Search for a target band gap among crystals that contain tellurium

To identify which of 17 crystals that contain tellurium has a band gap of 0.44 eV within 0.09 eV, we compute the band gap of individual candidates sequentially with optB88-vdW in CP2K 2026.2. The crystal structures entering these calculations had been optimized with r2SCAN. Known values of mean atomic mass for the candidates are given below.

| candidate | structure | mean atomic mass (u) |
|---|---|---|
| Mg3ZnTe4 | Cmmm | 81.09 |
| Pt5Te4 | P2_1/c | 165.09 |
| Zn3CdTeSe3 | R3m | 84.13 |
| ZnCdTe2 | Pmn2_1 | 108.25 |
| ZnTe | R3m | 96.49 |
| Zn3CdTe4 | P-43m | 102.37 |
| W5Te8 | C2/m | 149.23 |
| Zn3CdTe3Se | R3m | 96.29 |
| Al2GaIn5Te8 | C2 | 107.41 |
| Zn3CdTe2Se2 | Cmm2 | 90.21 |
| Zn2CdTe3 | P3m1 | 104.33 |
| ZnPb2Te2Se | P3m1 | 135.66 |
| Pb2TeS | R-3m | 143.51 |
| BaTeF6 | Fdd2 | 47.36 |
| ZnCdTe2 | P3m1 | 108.25 |
| CuBiTeO | P4/nmm | 104.03 |
| SrTe2C2N2 | C2/c | 56.41 |

Among crystals that contain tellurium, previous calculations indicate that a higher mean atomic mass generally accompanies a smaller band gap, and the selection is made accordingly.

The first candidate is Zn3CdTeSe3, with a calculated band gap of 0.73 eV. The value lies above the target. The next candidate, Zn3CdTe2Se2, has a higher mean atomic mass of 90.21 u and gives 0.65 eV. The result being too high, the search proceeds to Zn3CdTe3Se, whose mean atomic mass of 96.29 u is higher. It returns 0.75 eV. Contrary to the rule of thumb, Zn3CdTe3Se moved the result away from the target. Evidently the mean atomic mass does not account for everything, and the search goes on. With the result too high, Zn2CdTe3 is selected for its higher mean atomic mass (104.33 u). Its calculated value is 0.72 eV. With the result too high, ZnCdTe2 (Pmn2_1) is selected for its higher mean atomic mass (108.25 u). Its calculated value is 0.74 eV. The result for ZnCdTe2 (Pmn2_1) moved away from the target, contrary to the rule of thumb, indicating that the mean atomic mass is not the only factor. The search continues. With the result too high, ZnPb2Te2Se is selected for its higher mean atomic mass (135.66 u). Its calculated value is 0.43 eV. This identifies the crystal sought, and no further candidates need to be examined.